# Searching crystals of space group R-3m that contain nitrogen for a target effective hole mass

I searched 9 crystals of space group R-3m that contain nitrogen for an effective hole mass of 1.20 mₑ, allowing 0.03 mₑ either way, calculating one candidate at a time with PBE in VASP.

For reference, this table shows the band gap of each candidate from earlier calculations.

| candidate | band gap (eV) |
|---|---|
| Hf5SnN8 | 1.48 |
| Li7Ag2N3 | 0.58 |
| SrCN2 | 3.20 |
| MgCN2 | 3.75 |
| YAl4N5 | 0.43 |
| Y4GaN5 | 0.59 |
| ScAl6InN8 | 1.36 |
| Nb3Al3N8 | 0.86 |
| CaCN2 | 3.58 |

Among crystals of space group R-3m that contain nitrogen, the earlier calculations mostly pair a larger band gap with a larger effective hole mass. I applied this rule only to crystals of space group R-3m that contain nitrogen when choosing the next candidate.

1. I started with Nb3Al3N8, whose effective hole mass came out as 0.61 mₑ.
2. That is too low, so I moved to a crystal with a larger band gap: SrCN2, at 3.20 eV. It gave 0.92 mₑ.
3. Since the result was too low, the next candidate needed a larger band gap. I chose MgCN2, with 3.75 eV, and got 1.22 mₑ.

The value is close enough to 1.20 mₑ, so this crystal is the one I wanted, found after three runs.